Here the aim was a minimum direct gap of 1.36 eV, within 0.07 eV, among 13 crystals of space group R3m. Each candidate was calculated in turn at the rSCAN level in VASP 6.6.1. The crystal structures used here had previously been relaxed with PBE. Already known for all candidates, the mean atomic mass is shown below.

| candidate | mean atomic mass (u) |
|---|---|
| Al2In2BN5 | 36.44 |
| Al2Ga3Sb3As2 | 77.83 |
| AlGaSbP | 62.36 |
| B2PN | 16.65 |
| Sc2CO | 29.48 |
| MgSnSeS | 63.51 |
| YSc2In2N5 | 47.85 |
| AlIn4As5 | 86.09 |
| ZnCdTeSe | 96.09 |
| Mg2Zn3O5 | 32.47 |
| ScAlP2 | 33.47 |
| SrZrHfSnO6 | 57.20 |
| Si7Ge | 33.65 |

Among crystals of space group R3m, a higher mean atomic mass has mostly gone with a smaller minimum direct gap in earlier results. The search was guided by this relation. For AlGaSbP, the first candidate, the calculated minimum direct gap is 0.67 eV. Being too low, the value calls for a lower mean atomic mass. For Al2In2BN5, with 36.44 u, the result is 0.65 eV. Moving away from the target, the result of Al2In2BN5 shows that the mean atomic mass is not the only relevant factor. We continued with further candidates. Next, B2PN was chosen for its lower mean atomic mass of 16.65 u, since the previous value was too low. It yields 1.54 eV. Assuming a linear relation between the last two points, the target corresponds to a mean atomic mass of roughly 20.65 u. Among the candidates left, Sc2CO is closest at 29.48 u, and it yields 1.36 eV. This crystal is therefore the one sought, and the search ended after four runs.